Finding the pressure that gives GaN (wurtzite) the wanted volume per atom

The aim is to locate the pressure for which GaN (wurtzite) has a volume per atom of 9.49 Å³, accurate to 0.10 Å³, and unnamed-code calculations at the r2SCAN level serve this purpose. It should be kept in mind that the available settings are limited to -2, -1, 0, 3, 7, 15, 30, 50, 75 and 100 GPa.

At 0 GPa, the initial calculation yields 11.37 Å³.
The result so far was too high, and since pressure lowers the volume per atom, the next run used 15 GPa, which gave 10.64 Å³.
On a linear estimate the target lies at about 38.6 GPa, and at 30 GPa, the nearest setting available, one obtains 10.10 Å³.
The last two results, joined by a straight line, point to a setting of about 46.9 GPa. The nearest one, 50 GPa, gives 9.54 Å³.
This value is within the tolerance of the target, so no further runs were needed, and the search was complete after four runs.